**Finding the share of S replaced by Se that gives Cu2HgSiS4 (I-42m) a chosen maximum zone-centre vibration frequency**

We want to know the share of S replaced by Se at which Cu2HgSiS4 (I-42m) has a maximum zone-centre vibration frequency of 475 cm⁻¹, to within 5 cm⁻¹. The runs below were done with r2SCAN in the unnamed plane-wave code. Keep in mind that runs exist for 0, 25, 50, 75 and 100 % only.

The search begins with a run at 50 %. The result is 465 cm⁻¹.

Too low. Since one point says nothing about the direction, we make a second run at 25 %, which gives 492 cm⁻¹. The search ends without a match. Between 25 % and 50 % the result crosses 475 cm⁻¹, yet both miss the tolerance. 50 % comes closest, giving 465 cm⁻¹. By linear interpolation, the target would be reached near 41 %.